### A screen of crystals that contain iron by density

The aim is to find, among 15 crystals that contain iron, a crystal with a density of 14.9 g/cm³ within 0.3 g/cm³. Candidates are calculated one after another with MACE-MPA-0 in MACE.

The table below lists the mean atomic mass of each candidate, which is already known.

```
candidate,structure,mean atomic mass (u)
VFeNi3Pd3,P-4m2,75
Fe3Co3Pt2,Pmmm,92
FeCu,I4_1/amd,60
FeCoPt2,R3m,126
CrFe2CoNi8,P4/mmm,58
Fe5Co2NiPt2,P2/m,85
HfFeB,P-62m,82
Ba2FeMoO6,Fm-3m,52
Fe3NiB4,Imm2,34
CaZn5CdFe5,P3m1,63
Fe3CoNiPt3,P2/m,109
GaFeSbAsO6,R3,42
Fe3Co2Ni6Pt,Pm,69
KFe2Sb2,I4/mmm,79
Fe3PdPt,P4mm,94
```

Among crystals that contain iron, a higher mean atomic mass mostly goes with a higher density, according to earlier results. The search uses this to choose the next candidate.

Calculating Fe3NiB4 first gives a density of 7.2 g/cm³.

This is too low, so a crystal with a higher mean atomic mass is tried next: Fe3PdPt, whose mean atomic mass is 94 u. It gives 11.4 g/cm³.

The result lies below the target. The next candidate therefore has a higher mean atomic mass: FeCoPt2, at 126 u, which gives 15.1 g/cm³.

This crystal is the one that was looked for, and the search ends here.